The question is which share of Al replaced by Ti brings the density of states near the Fermi level of Al (fcc) to 1.70 states/eV per atom, within 0.06 states/eV per atom. It is answered with PBE in Quantum ESPRESSO 7.5. Values are available at 0, 25, 50, 75 and 100 %. Other settings have no entries.

The first run, at 25 %, gives 0.54 states/eV per atom. Too low. A single run gives no direction, so we try 0 %. The result is 0.42 states/eV per atom. This moved away from the target. So we go the other way, to 50 %. The result is 0.89 states/eV per atom. This is closer, but not close enough. We go further, to 75 %. The result is 1.18 states/eV per atom. Still short of the target. We continue in the same direction to 100 %, which gives 1.70 states/eV per atom. The result is within the tolerance, so no further run is needed.